Strain normal to the plane of LiC (Immm) as a function of biaxial strain in the (001) plane

The question is which biaxial strain in the (001) plane brings the strain normal to the plane of LiC (Immm) to −2.44 %, within 0.20 %. It is answered by CHGNet 0.3.0+D3(BJ) calculations carried out with the chgnet package. Runs are available at -2.4, -1.2, +1.2 and +2.4 % and at no intermediate or further settings.

Starting at +1.2 %, the calculated value is −1.20 %. It is known that a crystal that is stretched in a plane usually gets thinner across it. With the current value too high, this points to +2.4 % as the next setting. The run gave −2.36 %. This is sufficiently close to the target of −2.44 %, so the search ends after two runs.